Among 11 crystals that contain aluminium, a crystal with a minimum direct gap of 1.3 eV, within 0.1 eV, is sought. Calculations with r2SCAN in VASP are carried out for one candidate after another.

Listed below, for each candidate, is the mean nearest-neighbour distance as obtained in earlier calculations.

```
candidate         mean nearest-neighbour distance (Å)
LiAlC (P6_3/mmc)                                 2.19
AlBiO3 (R3m)                                     1.94
MgAlInTe2S2 (C2)                                 2.43
AlInO3 (I4/mcm)                                  1.94
Rb2KAlF6 (Fm-3m)                                 2.14
YAl2BiO6 (P-3m1)                                 1.94
ScAl2GaS6 (R3)                                   2.40
ScAlN2 (Pca2_1)                                  1.94
Sr3AlAs3 (Cmce)                                  2.77
Al2GaInSe6 (Cm)                                  2.43
ScAlN2 (Pna2_1)                                  1.93
```

For crystals that contain aluminium, earlier results indicate that the minimum direct gap mostly falls as the mean nearest-neighbour distance rises. Candidates were therefore chosen on this basis.

Al2GaInSe6 is calculated first. A minimum direct gap of 1.8 eV is obtained.

With the result too high, Sr3AlAs3 is taken next, as its mean nearest-neighbour distance of 2.77 Å is larger. It gives 1.3 eV.

The target of 1.3 eV is matched within the tolerance by this crystal, and the search was closed after two runs.